### Target density of states near the Fermi level within crystals of space group P-3m1

Among 15 crystals of space group P-3m1, one with a density of states near the Fermi level of 1.0 states/eV per atom is sought. The tolerance is 0.1 states/eV per atom. Calculations run one by one with Elk and PBE.

The following table lists each candidate with its mean atomic mass.

<table>
<tr><th>candidate</th><th>mean atomic mass (u)</th></tr>
<tr><td>Co2NiSi6</td><td>38.34</td></tr>
<tr><td>CaLa2Hf</td><td>124.10</td></tr>
<tr><td>CaAl2Si2</td><td>30.04</td></tr>
<tr><td>LiVS2</td><td>30.50</td></tr>
<tr><td>WMoN2</td><td>76.95</td></tr>
<tr><td>CaLa2Zr</td><td>102.28</td></tr>
<tr><td>Ti3CN2</td><td>30.60</td></tr>
<tr><td>ZnPtSe2</td><td>104.60</td></tr>
<tr><td>Zr2RuN3</td><td>54.26</td></tr>
<tr><td>Zr2TiN3</td><td>45.39</td></tr>
<tr><td>CaLa2Sc</td><td>90.71</td></tr>
<tr><td>Hf2V</td><td>135.97</td></tr>
<tr><td>CaLa2Ti</td><td>91.44</td></tr>
<tr><td>Al3Ni2</td><td>39.67</td></tr>
<tr><td>Ge2Sn</td><td>87.99</td></tr>
</table>

This search draws on earlier results for crystals of space group P-3m1. In those, the density of states near the Fermi level was mostly higher when the mean atomic mass was higher. The next candidate is chosen accordingly. For ZnPtSe2, the first candidate, the density of states near the Fermi level is 0.5 states/eV per atom. The value is too low. The search moves to a higher mean atomic mass. For Hf2V, with 135.97 u, the result is 1.0 states/eV per atom. This is the crystal sought. The search stops after two runs.